We searched for the biaxial strain in the (110) plane that brings the in-plane stress of TiVO4 (I-4m2) to 2.262 GPa within 0.400 GPa, calculating each setting with PBEsol in Quantum ESPRESSO 7.5. Calculations are available only at -2, -1, +1 and +2 %, so the answer is limited to these settings.

Starting at −1 %, we obtain −2.096 GPa. It is known that more stretching needs more tensile stress. As the value so far is too low, the search turned to +2 %, where the result was 3.993 GPa.

By a linear estimate from the last two results the target lies near +1.1 %, so the next run was at +1 %, the closest available, giving 2.016 GPa. This lies within the tolerance around the target of 2.262 GPa, so the search ends after three runs.